### Band gap among crystals of space group Pmc2_1

The target is a band gap of 1.661 eV, within 0.030 eV. The candidates are 9 crystals of space group Pmc2_1. They are calculated one after the other with r2SCAN+rVV10 in VASP.

Earlier calculations give the volume per atom for each candidate. The values are listed below.

| candidate | volume per atom (Å³) |
|---|---|
| Sn2SeS | 26.0 |
| Ge2TeSe | 26.2 |
| Te | 32.7 |
| W2TeS3 | 20.1 |
| GeSnTeSe | 27.9 |
| GeSnSe2 | 25.3 |
| SrPbO2 | 17.5 |
| Ge2SeS | 22.3 |
| Ge4Te3Se | 26.3 |

Among crystals of space group Pmc2_1, those with a larger volume per atom mostly have a smaller band gap. We use this trend to choose the next candidate. Te is calculated first and gives 0.000 eV. The value falls short. A smaller volume per atom should help, so W2TeS3 (20.1 Å³) is next. It gives 1.008 eV. Since the result is too low, the next choice is SrPbO2, with a smaller volume per atom of 17.5 Å³. The calculation gives 1.677 eV. Its result lies within the tolerance of the target value, 1.661 eV. This crystal is the one sought.